### Adjustment of biaxial strain in the (010) plane to set the mean nearest-neighbour distance of LiLa2RuO6 (P2_1/c)

At what biaxial strain in the (010) plane does the mean nearest-neighbour distance of LiLa2RuO6 (P2_1/c) equal 2.068 Å to within 0.001 Å? This is determined by PBE calculations in Quantum ESPRESSO 7.5. The set of permitted settings is restricted to -2.25, -1.5, -0.75 and 0 %.

A first calculation at −2.25 % returns 2.061 Å. It is known that stretching a crystal usually moves its atoms apart. With the present value too low, the next run uses −1.5 % and gives 2.065 Å. From the last two runs a linear estimate gives about −0.94 %, so the next run is at −0.75 %, the nearest setting to it. It returns 2.069 Å. The result lies within the tolerance, so the search ends here.